Worked exercise: from a list of 13 crystals that contain nitrogen, identify one with an effective electron mass of 0.283 mₑ, give or take 0.030 mₑ. The calculations use r2SCAN+D3(BJ) in VASP and are done one by one. The following table lists the minimum direct gap of the candidates, as found in earlier calculations.

| candidate | structure | minimum direct gap (eV) |
|---|---|---|
| GaBAsN | Amm2 | 2.0 |
| Al4GaAs3N2 | I-4m2 | 1.5 |
| B2PN | P-6m2 | 0.6 |
| Li2C2SN2O | Pm | 4.8 |
| InBAsN | P-6m2 | 1.0 |
| AlN | wurtzite | 5.0 |
| AlBAsN | P-6m2 | 0.8 |
| CuC2N3 | Cmcm | 2.4 |
| GaB4As2N3 | Cm | 1.8 |
| Al2PN | Pmc2_1 | 1.2 |
| MgGeN2 | P3m1 | 0.6 |
| B2PN | Cmm2 | 1.2 |
| Au2C2SN2O | Pm | 2.2 |

Previous results for crystals that contain nitrogen suggest that a larger minimum direct gap generally accompanies a larger effective electron mass. The choice of candidate is guided by this.

1. Starting with GaB4As2N3, the calculation gives 0.529 mₑ.
2. That is too high, so we turn to a crystal with a smaller minimum direct gap: AlBAsN, whose minimum direct gap is 0.8 eV. It gives 0.188 mₑ.
3. Since the value is too low, we choose Al2PN, with a larger minimum direct gap of 1.2 eV, and obtain 0.264 mₑ.

So this is the crystal we were seeking, and no further candidates need be examined.